One candidate at a time, the surface energy is calculated with PET-OMat-S in UPET until one of 8 films that contain magnesium gives 2.02 J/m² within 0.07 J/m². Earlier calculations give the following mean nearest-neighbour distance for the candidates.

```
candidate          crystal structure    film  mean nearest-neighbour distance (Å)
Mg2Zn3CdO6(10-10)               P31m   5.0 Å                                1.944
MgAl2N2(11-20)                  R-3m   4.5 Å                                1.890
LiMgSb(110)             half-Heusler  11.2 Å                                2.727
MgSn2Pb2Se5(100)                Imm2   8.3 Å                                2.731
Mg2SiSnN4(100)                   I-4  11.8 Å                                1.876
MgNiO2(11-20)                   R-3m   8.9 Å                                2.044
MgZrO3(11-20)                    R3c   8.0 Å                                2.009
MgGeAs2(010)                  Pna2_1   8.4 Å                                2.467
```

Earlier results for films that contain magnesium show that a larger mean nearest-neighbour distance mostly goes with a lower surface energy. This guides the choice of the next candidate.

For MgGeAs2(010), calculated first, the result is 0.46 J/m².

Since the value is below the target, Mg2SiSnN4(100) follows, with its smaller mean nearest-neighbour distance of 1.876 Å. It gives 2.65 J/m².

Straight-line estimate: mean nearest-neighbour distance 2.046 Å. Next: MgNiO2(11-20), at 2.044 Å. Result 2.07 J/m².

This crystal meets the target within tolerance, found after three runs. End of search.